Using PBE in VASP, we calculate the maximum zone-centre phonon frequency without LO shift of one candidate at a time, looking among 13 crystals that contain germanium for one that gives 792.7 cm⁻¹ within 30.0 cm⁻¹.

Here is the bulk modulus for each candidate, as found in earlier calculations.

| candidate | structure | bulk modulus (GPa) |
|---|---|---|
| Ti3Pt3SiGe2 | I-4m2 | 156 |
| SiGeSn2O8 | Cmm2 | 194 |
| CoGe | CsCl type | 154 |
| NbGe2Sn | P-4m2 | 55 |
| Zr3GeO8 | C2/m | 193 |
| Ge5C3 | P-43m | 122 |
| SiGeO4 | P-42_1m | 234 |
| Si3Ge5 | P-43m | 71 |
| TiGeO4 | Cmmm | 204 |
| Si3Ge2SnN8 | Pm | 154 |
| Ge2SeS | R-3m | 61 |
| Si3Ge | P3m1 | 82 |
| PtRuSiGe | P2_1 | 189 |

A useful pattern from earlier results: among crystals that contain germanium, a higher bulk modulus mostly comes with a higher maximum zone-centre phonon frequency without LO shift. We will use this as a guide.

1. The first candidate is SiGeO4, and its maximum zone-centre phonon frequency without LO shift comes out as 847.4 cm⁻¹.
2. Too high. The next candidate should have a lower bulk modulus, so we take TiGeO4, at 204 GPa, and get 771.6 cm⁻¹.

We are now close enough to the target of 792.7 cm⁻¹, and this crystal is the one we wanted.